At which share of In replaced by Cd does the lattice parameter c of AlIn5Sb6 (Cm) reach 9.316 Å, within 0.003 Å? This section answers the question with PW91 calculations in SIESTA 5.4.2. Keep in mind that the settings are fixed in advance. Only 0, 6.67, 10 and 20 % can be used.

A first calculation at 6.67 % yields 9.309 Å. The value is below the target. With only one run, the direction is not yet known, so we try 10 % next, which gives 9.280 Å.

This took us further from the target. A run on the other side, at 0 %, yields 9.326 Å. Here the search stops without success. The results for the neighbouring settings 0 % and 6.67 % fall on opposite sides of 9.316 Å, and both miss the tolerance. The closer one is 6.67 %, at 9.309 Å. A straight-line estimate between them gives about 3.9 %.